I searched 11 crystals that contain aluminium for an effective hole mass of 1.4 mₑ, with a tolerance of 0.1 mₑ, calculating one candidate at a time with mBJ in VASP. Before these calculations, the geometries had already been relaxed with PBEsol. I collected the minimum direct gap of the candidates from earlier calculations in this table:

```
candidate	structure	minimum direct gap (eV)
Sc2AlInN4	R-3m	3.03
Al3InCd2Se8	C2	2.67
Al2Ga2Bi2S9	Pbam	2.05
AlGaInSb3	P3m1	0.51
GaAl3As4	P3m1	1.89
Sc2AlBiO6	Cm	2.96
Al2InAsP2	I-4m2	2.51
Y2AlGaO6	P-6m2	5.30
Al5Sb3As2	I-4m2	1.45
SrZrAl2O6	I-42m	3.88
Al5As3P2	R3m	2.90
```

I chose the next candidate using a trend from earlier results: for crystals that contain aluminium, a larger minimum direct gap mostly means a larger effective hole mass.

For Al5As3P2, my first candidate, the effective hole mass is 0.4 mₑ. To bring the value up, SrZrAl2O6 is chosen for its larger minimum direct gap (3.88 eV). Result: 1.2 mₑ. That is too low. The next candidate has a larger minimum direct gap. It is Y2AlGaO6, at 5.30 eV, and it gives 1.5 mₑ. This is the one, and the search ends here.